Calculations with PBEsol in VASP are used, one candidate at a time, to find which of 14 crystals that contain titanium reaches a volume per atom of 12.261 Å³, allowing 0.400 Å³. Already known for all of them, the mean atomic mass is shown in the following table.

| candidate | structure | mean atomic mass (u) |
|---|---|---|
| TiSO | Cmmm | 31.98 |
| HfTi5N6 | C2/m | 41.82 |
| Ti3Ni2 | P-3m1 | 52.20 |
| TiNbMo2Si4 | Pmm2 | 55.63 |
| BaTiNi2Sb2 | R3m | 91.02 |
| TiSn3O8 | C2/m | 44.33 |
| TiMn2Ga5 | I4/mmm | 63.29 |
| ZrTi2MoS8 | C2/m | 44.95 |
| HfTi3O8 | C2/m | 37.51 |
| Ca2Ti3O8 | C2/m | 27.06 |
| BaSr2TiWO8 | R3m | 51.71 |
| TiRu6Mo | P-6m2 | 93.78 |
| TiAlO3 | R-3 | 24.57 |
| ZrTi | Pmmn | 69.55 |

Earlier results for crystals that contain titanium show that those with a higher mean atomic mass mostly have a larger volume per atom, and this guides the choice of candidates. First to be calculated is ZrTi2MoS8, which comes out at 18.938 Å³. Since the result lies above the target, the next candidate should have a lower mean atomic mass. The crystal Ca2Ti3O8, with 27.06 u, gives 12.178 Å³. The value is close enough to the target of 12.261 Å³, so the search ends with this crystal.